Search among crystals that contain europium for a set density of states near the Fermi level

The aim is to find, among 11 crystals that contain europium, one with a density of states near the Fermi level of 1.872 states/eV per atom to within 0.050 states/eV per atom. Each candidate is calculated in turn with PBEsol in VASP.

Earlier calculations already provide the mean nearest-neighbour distance for every candidate, listed here.

```
candidate          mean nearest-neighbour distance (Å)
EuRh2As2 (I4/mmm)                                2.591
EuScMn4P4 (P2/m)                                 2.334
EuZn2AsP (P3m1)                                  2.558
Eu2TeS (P4/mmm)                                  3.043
EuCuSb (P6_3/mmc)                                2.795
EuPtGe3 (I4mm)                                   2.610
Eu2CuO4 (I4/mmm)                                 2.133
Eu2AlPd2 (Fdd2)                                  2.741
SrEuTi2O6 (I-42m)                                2.073
EuZn2BiP (P3m1)                                  2.609
EuAgSb (P6_3/mmc)                                2.933
```

Among crystals that contain europium, a larger mean nearest-neighbour distance has mostly gone with a higher density of states near the Fermi level in earlier results, and the search uses this as a guide.

The first candidate is Eu2CuO4, and its density of states near the Fermi level comes out as 1.158 states/eV per atom.

To raise the value, the next candidate has a larger mean nearest-neighbour distance. This is EuZn2AsP at 2.558 Å, giving 0.685 states/eV per atom.

The result for EuZn2AsP moved away from the target, against the rule of thumb, so the mean nearest-neighbour distance is not all that counts. The search continues. Since the value is below the target, we turn to Eu2TeS, with a larger mean nearest-neighbour distance of 3.043 Å. It returns 2.108 states/eV per atom.

A linear estimate from the last two results gives a mean nearest-neighbour distance of about 2.963 Å. The closest remaining candidate is EuAgSb, at 2.933 Å, which yields 1.867 states/eV per atom.

With this, the crystal that was looked for is found.